The aim is a mean nearest-neighbour distance of 2.3376 Å (tolerance 0.0020 Å) for LaYO3 (P-3m1), to be reached by varying the biaxial strain in the (0001) plane. Calculations use PET-OMat-S in UPET 0.3.1. No setting other than -3, -1.5, 0, +1.5 and +3 % can be sampled.

At 0 %, the initial calculation yields 2.3584 Å.
−1.5 % is chosen next because the value is too high and stretching a crystal usually moves its atoms apart. This run gives 2.3364 Å.
No further adjustment is required, as this result meets the tolerance.